Search over share of Cd replaced by Zn for a target Debye temperature in Cd4Te2SeS (Pmm2)

This entry records the search for the share of Cd replaced by Zn at which the Debye temperature of Cd4Te2SeS (Pmm2) reaches 231.5 K, within 5.0 K. Each run is a MACE-MPA-0 calculation performed in MACE 0.3.16. Calculations are available only at the following settings: 0, 25, 50, 75 and 100 %.

The search begins at 75 %, where the result is 217.8 K. Being too low, this value calls for a second run, since the direction cannot be inferred from one point. At 50 % the result is 197.6 K. From the last two runs, a linear estimate puts the target at about 92 %. Of the settings available, 100 % lies closest, and there the result is 240.6 K. Although the target of 231.5 K lies between the results for 75 % and 100 %, two adjacent settings, neither result is within the tolerance, and no further setting remains. Of the two, 100 % is closer, with 240.6 K. A linear estimate places the target at about 90 %.